### Search over biaxial strain in the (001) plane for the minimum direct gap of TaAgO3 (cubic perovskite)

The aim is the biaxial strain in the (001) plane at which TaAgO3 (cubic perovskite) has a minimum direct gap of 1.886 eV, within 0.010 eV. Runs with LDA in SIESTA 5.4.2 are used to find it. Geometries were taken from a prior relaxation with PBEsol. Runs are available only at 0, +1.5, +3 and +4.5 %.

A first calculation at 0 % yields 2.059 eV. With the extreme setting, the first result was too high. The search therefore continued on the one remaining side with +1.5 %, which gave 1.969 eV.

By a straight line through the two latest values, the target lies at about +2.9 %. At +3 %, the nearest setting, the result is 1.883 eV. This meets the target of 1.886 eV within the tolerance, and the search stops after three runs.